To locate the share of Sb replaced by As that brings the bulk modulus of AlGaIn2Sb4 (Pmm2) to 45.0 GPa (tolerance 0.7 GPa), we carried out a series of PET-OMat-S calculations with UPET. Calculations are available only at the following settings: 0, 25, 50 and 75 %.

The first run, at 25 %, gives 43.7 GPa. This lies below the target. A second run at 75 %, needed to determine the direction of change, yields 50.9 GPa. The results at 25 % and 75 % bracket the target. A run at the intermediate setting 50 % gives 47.2 GPa. Between the neighbouring settings 25 % and 50 %, the computed values enclose the target of 45.0 GPa, yet both lie outside the tolerance. The best available result is therefore that of 25 %, 43.7 GPa. On linear interpolation, the target would be reached at approximately 34 %.

All of the calculations discussed in this section are listed below in the order of execution.

| share replaced (%) | bulk modulus (GPa) |
|---|---|
| 25 | 43.7 |
| 75 | 50.9 |
| 50 | 47.2 |